I looked for the pressure that brings the density of states near the Fermi level of ZnPt2Sn (F-43m) to 0.476 states/eV per atom, within 0.004 states/eV per atom, using PBEsol in GPAW. Runs are limited to 0, 4, 8, 12 and 16 GPa, and no other settings are available.

I started at 8 GPa and got 0.452 states/eV per atom. Too low. With only one point it isn't clear which way to move, so I tried 0 GPa next and got 0.494 states/eV per atom. A straight line through the last two runs hits the target at about 3.4 GPa. The nearest setting available is 4 GPa, which gives 0.476 states/eV per atom. This one is inside the tolerance, which ends the search.